## Finding the strain along [100] under uniaxial stress at which HfMn3Fe3Ge6 (P2) reaches a wanted density

Using UPET with PET-OMat-S, we search for the strain along [100] under uniaxial stress at which the density of HfMn3Fe3Ge6 (P2) equals 8.722 g/cm³, allowing 0.010 g/cm³. Runs can be performed at -2, -1, 0, +1 and +2 %, but not at any intermediate setting.

We start at 0 %, which gives 8.665 g/cm³. So far the value is too low. We know that stretching a crystal usually lowers its density, so the search continues with -2 % and obtains 8.765 g/cm³.

The last two runs suggest, on a straight line, a setting of about -1.1 %. We use -1 % and get 8.715 g/cm³. This is within the tolerance, so the search ends here after three runs.